The aim here is to find the biaxial strain in the (0001) plane at which Mg2AsCl (P3m1) attains a mean nearest-neighbour distance of 2.539 Å, to within 0.001 Å. The answer comes from calculations with PBEsol, run in VASP. Calculations are available only at the following settings: -2.4, -1.2, 0, +1.2 and +2.4 %.

The first run, at -1.2 %, gives 2.525 Å. It is well established that stretching a crystal usually moves its atoms apart. As the current result was too low, the setting 0 % was the sensible next choice, and it returned 2.532 Å. Drawing a straight line through the last two points places the target near +1.2 %. The run is made at +1.2 %, the nearest possible setting, and returns 2.539 Å. The result falls within the tolerance, which concludes the search.

Taken together, the runs described above are set out in the table that follows, in chronological order.

| strain (%) | mean nearest-neighbour distance (Å) |
|---|---|
| -1.2 | 2.525 |
| 0 | 2.532 |
| 1.2 | 2.539 |